The shear strain between [11-20] and [1-100] at which the minimum direct gap of GaAlN2 (R3m) reaches 4.263 eV, within 0.020 eV, was determined from GLLB-SC calculations performed with GPAW. Prior to these calculations, all structures were relaxed at the PBEsol level. No runs are possible at settings other than 0, +2.25, +4.5 and +6.75 %.

A first run at 0 % gave 4.360 eV. The first run sat at the edge of the available settings and exceeded the target. The search therefore moved inward to +4.5 %, where the result was 4.128 eV.

The target is reached at about +1.9 % according to a straight line through the last two results. At +2.25 %, the closest available setting, 4.256 eV was found. This result agrees with the target within the tolerance, so that no further runs were required.